Target: an ionisation energy of 7.824 eV, within 0.100 eV, among 10 single layers. Each candidate is calculated in turn with PBEsol+D3(BJ) in GPAW.

The table below lists the band gap of each candidate, taken from earlier calculations.

| candidate | band gap (eV) |
|---|---|
| P | 0.505 |
| Al2NCl | 2.400 |
| BiI3 | 2.527 |
| CdBr2 | 3.346 |
| BeCl2 | 5.787 |
| In2NCl | 1.181 |
| Ga2NCl | 2.295 |
| CaH2O2 | 3.745 |
| CdCl2 | 4.021 |
| GaSe | 2.303 |

Earlier results for single layers show that those with a larger band gap mostly have a higher ionisation energy. This guides the choice of candidates.

1. A first calculation for CdBr2 returns 7.082 eV.
2. Next, CdCl2, picked for its larger band gap of 4.021 eV because the last value was too low. It returns 7.846 eV.

Target of 7.824 eV met. This crystal is the one the search was after.